Effect of share of Cl replaced by Br on the maximum zone-centre vibration frequency of RbCl (rock salt)

This search finds the share of Cl replaced by Br that brings the maximum zone-centre vibration frequency of RbCl (rock salt) to 93.37 cm⁻¹, with a tolerance of 2.00 cm⁻¹. All runs were done with PET-OMAD-S in UPET 0.3.1. For this question, the choice is limited to 0, 25, 50, 75 and 100 %, since those are the only settings at which runs are possible.

Starting at 25 %, we obtain 111.42 cm⁻¹. Since the value is too high and one run says nothing about direction, we add a run at 50 %, which yields 102.17 cm⁻¹. Drawing a straight line through the last two results, the target falls at about 74 %. The nearest setting we can use is 75 %. It gives 94.12 cm⁻¹. This is acceptably close to the target of 93.37 cm⁻¹, so the search is complete.